Aim of these runs: find the biaxial strain in the (0001) plane at which the volume per atom of AlBAs2 (R3m) comes to 17.14 Å³ within 0.06 Å³. Method: LDA, program: CP2K. My calculations are restricted to -2, -1, 0, +1 and +2 %, so the answer has to come from those runs.

At +2 % the first run gives 18.26 Å³. Stretching a crystal usually gives it more volume. With the current value too high, that points me to +1 %, and the run there gives 17.96 Å³. A straight line through the last two runs reaches the target at about -1.7 %. The nearest available setting is -2 %, which gives 17.10 Å³. That is inside the tolerance, and I need no further runs.

All runs described above are listed below in the order I made them.

```
strain (%),volume per atom (Å³)
2,18.26
1,17.96
-2,17.10
```